At which biaxial strain in the (11-20) plane does the volume per atom of CuAuSnBi (P3m1) come to 23.15 Å³, within 0.03 Å³? Calculations with PBE in GPAW 26.7.0 answer this. For this exercise, the available settings are limited to -2, -1, 0, +1 and +2 %.

The search begins at 0 %, which gives 22.99 Å³.

So far the result is too low, and it is known that stretching a crystal usually gives it more volume. The search therefore continues with +1 % and obtains 23.15 Å³. Since this is within the tolerance, no further runs are needed. In total the search took two runs.